The question now is which of 12 crystals that contain gallium has a minimum direct gap of 0.706 eV, to within 0.100 eV. I calculate the minimum direct gap with PBE in CP2K, one candidate at a time. I should add that the structures themselves were relaxed earlier with PBEsol, not with the method used for these values.

Each candidate comes with a known mean atomic mass, given in this table.

```
candidate          mean atomic mass (u)
GaN (zinc blende)                    42
GaIn3Cu4O8 (P2/m)                    50
ScGa2InN4 (P-42m)                    44
AlGa4Sb5 (I-4)                       91
Ga5In2N7 (I-4m2)                     48
Al2GaInS5O (P1)                      41
Al2Ga4AsP5 (Cm)                      47
Al4GaSb5 (Imm2)                      79
Zn2Al3GaO8 (R-3m)                    29
Y3Sc2GaN6 (P3m1)                     43
AlGa2InO6 (P-3m1)                    38
Y2AlGaO6 (Cm)                        37
```

I rely on a pattern seen earlier for crystals that contain gallium: those with a higher mean atomic mass mostly show a smaller minimum direct gap.

The first candidate is GaIn3Cu4O8. It gives 0.304 eV.

Too low, then. I move to ScGa2InN4, whose mean atomic mass is lower at 44 u, and get 1.885 eV.

A straight line through the last two results puts the target at a mean atomic mass of about 48 u. Of the crystals left, Ga5In2N7 comes nearest, at 48 u, and it gives 0.771 eV.

This is near enough to 0.706 eV, and I take this crystal as the one sought.